The question is which of 9 crystals that contain nitrogen has a band gap of 1.7 eV, within 0.1 eV. I calculated the band gap with PBE+D3 in GPAW, one candidate at a time. Before these calculations, the structures had been relaxed with r2SCAN+D3(BJ), which is another method. Known mean atomic mass for all candidates:

\begin{tabular}{lr}
\hline
candidate & mean atomic mass (u) \\
\hline
InB7N8 (Cm) & 18.9 \\
B2PN (P3m1) & 16.7 \\
B2PN (P-6m2) & 16.7 \\
AlB7N8 (Cm) & 13.4 \\
Al2PN (P3m1) & 24.7 \\
AlB3N4 (Imm2) & 14.4 \\
AlB7N8 (Fmm2) & 13.4 \\
B3SbN4 (Imm2) & 26.3 \\
AlB3N4 (C2/m) & 14.4 \\
\hline
\end{tabular}

What helps here is that, in earlier results for crystals that contain nitrogen, a higher mean atomic mass has mostly come with a smaller band gap. So the mean atomic mass can guide which one to check.

First up: B2PN (P3m1), with a band gap of 0.0 eV. That's too low, so next is a crystal with a lower mean atomic mass: AlB7N8 (Cm), at 13.4 u. It gives 1.7 eV. This crystal fits 1.7 eV, which means the search is over after two runs.